## Searching among crystals that contain silicon for a crystal with a chosen density of states near the Fermi level

Calculations at the HSEsol level in the unnamed code are used here to find, one by one, which of 8 crystals that contain silicon has a density of states near the Fermi level of 0.31 states/eV per atom, within 0.01 states/eV per atom. Each candidate's mean nearest-neighbour distance, taken from earlier calculations, appears in the following table.

```
candidate,mean nearest-neighbour distance (Å)
Ti2VSi4Ge2 (C222),2.53
NiRuSi2 (P4mm),2.31
NiIrSi2 (Pmm2),2.34
NbSi2 (Cmcm),2.50
MoSi2 (Cmcm),2.55
Ti2NbSi4Ge2 (C222),2.55
TiSi2 (Cmcm),2.47
W6Si2Ge (P-62m),2.55
```

The choice of candidates draws on earlier results for crystals that contain silicon, in which those with a larger mean nearest-neighbour distance mostly show a higher density of states near the Fermi level. Starting with NiRuSi2, the calculation gives 0.21 states/eV per atom. Since the result is too low, NbSi2 is chosen next for its larger mean nearest-neighbour distance of 2.50 Å, and it gives 0.31 states/eV per atom. Here the result is within the tolerance around the target 0.31 states/eV per atom, so this is the crystal sought.